The aim was to find which of 14 crystals that contain ruthenium had a density of states near the Fermi level of 0.951 states/eV per atom, within 0.050 states/eV per atom. The density of states near the Fermi level was calculated for one candidate at a time with LDA (VWN) in FLEUR MaX-R8.1. Before these calculations, the structures were relaxed with PBE.

Known values of the mean atomic mass for the candidates were as follows.

| candidate | mean atomic mass (u) |
|---|---|
| IrRuSi2 (P4/mmm) | 87.36 |
| TiRu (CsCl type) | 74.47 |
| GdNiRuSi2 (I-4m2) | 74.64 |
| PtRu4 (P-3m1) | 119.87 |
| FeRuSb2O6 (C2/m) | 49.64 |
| Ta3Ru5W2 (P2/m) | 141.59 |
| LuRu5 (P6/mmm) | 113.39 |
| TiCoRuW (P4mm) | 97.93 |
| IrRu4 (P-3m1) | 119.30 |
| Co2Ru3 (P-3m1) | 84.22 |
| PdRu4 (P-3m1) | 102.14 |
| Sc2RuBiO6 (R3) | 49.60 |
| TaRu (P4/mmm) | 141.01 |
| NbAlRu2 (Heusler) | 80.51 |

The search drew on earlier results for crystals that contain ruthenium, in which a higher mean atomic mass mostly coincided with a higher density of states near the Fermi level.

First, NbAlRu2 was calculated. Its density of states near the Fermi level came out as 0.080 states/eV per atom. Too low. A higher mean atomic mass was sought, and TaRu, at 141.01 u, gave 1.028 states/eV per atom. The result lay above the target. The next candidate, PtRu4, had a lower mean atomic mass (119.87 u) and gave 0.984 states/eV per atom. This was the crystal sought, and the search for 0.951 states/eV per atom ended after three runs.